The question is which biaxial strain in the (001) plane brings the mean nearest-neighbour distance of ZnBeTeS (Cm) to 2.2466 Å within 0.0020 Å. It is answered by runs with PBEsol in GPAW 26.7.0. Runs are possible only at -1.6, -0.8, 0, +0.8 and +1.6 %.

At 0 %, the first calculation gives 2.2527 Å. So far the value is too high. It is known that stretching a crystal usually moves its atoms apart. This points to -0.8 % as the next setting. The result is 2.2452 Å. This is within the tolerance. The search ends.